## A target width of the top valence band among crystals with the zinc-blende structure

Which of 8 crystals with the zinc-blende structure has a width of the top valence band of 3.38 eV, within 0.04 eV? To find out, we run PBEsol calculations in the unnamed code, one candidate per run.

So we start from what earlier calculations give for the shortest interatomic distance of each candidate:

| candidate | shortest distance (Å) |
|---|---|
| InP | 2.54 |
| GaP | 2.35 |
| GaAs | 2.45 |
| GaN | 1.95 |
| CsBr | 3.47 |
| AlP | 2.37 |
| BeSe | 2.22 |
| BP | 1.96 |

Here is what guides the choice: among crystals with the zinc-blende structure, a larger shortest interatomic distance mostly goes with a smaller width of the top valence band, going by earlier results. The search opens with CsBr, with a width of the top valence band of 0.24 eV. This undershoots. The search turns to GaAs, whose shortest interatomic distance is smaller at 2.45 Å. The result is 3.36 eV. So this is the crystal we were looking for.